Candidates for a target band gap among crystals of space group R-3m

The search covers 11 crystals of space group R-3m. Target: a band gap of 2.52 eV, tolerance 0.10 eV. Each candidate is calculated separately with HSE06 in VASP. Structures: relaxed in advance with r2SCAN, not with the method used for these values.

For guidance, the already known mean atomic mass of the candidates is tabulated below.

<table>
<tr><th>candidate</th><th>mean atomic mass (u)</th></tr>
<tr><td>Mg2ZnCdO4</td><td>36.3</td></tr>
<tr><td>YAl2CNO</td><td>30.8</td></tr>
<tr><td>SnPb4Te5</td><td>158.6</td></tr>
<tr><td>MgZn3O4</td><td>35.6</td></tr>
<tr><td>AlNi</td><td>42.8</td></tr>
<tr><td>CdSnAs2</td><td>95.2</td></tr>
<tr><td>TiMoC2</td><td>42.0</td></tr>
<tr><td>Sr2TeSe</td><td>95.5</td></tr>
<tr><td>Sc3AlN4</td><td>27.2</td></tr>
<tr><td>AlCuS2</td><td>38.7</td></tr>
<tr><td>Mg2Al3GaO8</td><td>23.4</td></tr>
</table>

Guide for crystals of space group R-3m: a higher mean atomic mass mostly means a smaller band gap, according to earlier results.

1. The first candidate is Mg2ZnCdO4, with a band gap of 3.42 eV.
2. Since the value exceeds the target, AlNi is chosen next for its higher mean atomic mass of 42.8 u. Result: 0.00 eV.
3. Since the value falls short of the target, AlCuS2 is chosen next for its lower mean atomic mass of 38.7 u. Result: 2.50 eV.

This crystal is the one sought. The search is complete.